The task is to find the pressure at which LiNbO2 (P6_3/mmc) has a volume per atom of 8.7 Å³, to within 0.1 Å³. Each run uses PBEsol in VASP. Runs can only be done at 0, 4, 8 and 16 GPa. Nothing in between is available.

A first run at 0 GPa gives a value of 9.4 Å³. So far the result is too high. It is known that pressure lowers the volume per atom. This points to 4 GPa as the next setting, and it gives 9.2 Å³. A straight line through the two latest runs crosses the target at about 14.0 GPa. The run at 16 GPa, nearest to this, gives 8.6 Å³. That is close enough to the target of 8.7 Å³, so the search stops here after three runs.